The question here is which share of S replaced by As brings the maximum gap near the Fermi level of MoS2 (R3m) to 0.77 eV, with a tolerance of 0.02 eV. The runs were done with vdW-DF3-opt1 in Quantum ESPRESSO 7.5. Before these calculations, all structures had been relaxed with r2SCAN+D3(BJ). We can run the calculations at 0, 3.12, 5.56 and 12.5 %, and at no other settings.

We start at 0 % and obtain 0.86 eV.

Starting from an extreme setting gave a value that is too high. That leaves settings on one side only, and the next run, with 3.12 %, gives 0.78 eV.

That is within the tolerance, which ends the search after two runs.